This memo describes a search for the share of Sn replaced by Ge at which HfSn3O8 (P2/m) has a lattice parameter b of 2.99 Å, within 0.01 Å. Each run is a calculation with MACE-MPA-0 in MACE. Runs are possible at 0, 33.3, 66.7 and 100 % and at no other setting.

We start at 66.7 %, which gives 3.07 Å. This is too high, and one run alone does not show which way to go, so a second run is made at 0 %. It gives 3.23 Å. The value moved away from the target, so the search continues on the other side, at 100 %. It gives 2.99 Å. The value falls within the tolerance of the target, which completes the search in three runs.